The target is a lattice parameter b of 11.6595 Å ± 0.0040 Å for Si2Ge (Imm2). The required pressure is found from Tersoff runs in LAMMPS. Calculations are available only at 0, 0.5, 1 and 2 GPa.

At 0 GPa, the result is 11.6794 Å. With the value too high, the next step follows from physics: pressure usually shortens the lattice parameters. Hence 0.5 GPa, giving 11.6578 Å. This meets the target of 11.6595 Å within tolerance, ending the search after two runs. By interpolation, the value 11.6595 Å itself corresponds to about 0.461 GPa.